At what pressure does InCu (R-3m) have a change in volume per atom of -5.41 %, to within 0.50 %? I find out with calculations in UPET, using PET-MAD-S 1.6. I can only run calculations at the following settings: 5, 10, 15 and 20 GPa.

At 15 GPa the result is -12.68 %. Too low. To find the direction I need a second point, and at 10 GPa I obtain -9.47 %.

A linear estimate from the last two runs puts the target near 3.7 GPa. I run at 5 GPa, the closest available setting, and get -5.40 %. The result falls inside the tolerance, and I stop the search at this point.